# Dependence of the density of TiSi (Pnma) on the biaxial strain in the (001) plane

I looked for the biaxial strain in the (001) plane at which the density of TiSi (Pnma) reaches 4.223 g/cm³, within 0.010 g/cm³, by calculating it with PET-OMat-S in UPET. Only 0, +1.2, +2.4 and +3.6 % can be used as settings.

A first run at +1.2 % results in 4.143 g/cm³.

At this point the result was too low. It is known that stretching a crystal usually lowers its density, so the next run used 0 % and gave 4.218 g/cm³.

This falls within the tolerance, which ends the search after two runs.